Controlling the volume per atom of B4AsP2N (Amm2) with the pressure: a worked exercise

Our target is a volume per atom of 10.39 Å³ for B4AsP2N (Amm2), with a tolerance of 0.03 Å³. The quantity to vary is the pressure. Calculations are done with PBEsol in Quantum ESPRESSO. Runs are possible only at the settings 0, 4, 8 and 12 GPa.

We begin at 0 GPa. The result is 10.62 Å³. The value so far is too high. We know that pressure lowers the volume per atom. This tells us which side to search. The next setting is 4 GPa, and it gives 10.40 Å³. The tolerance is met. The search took two runs.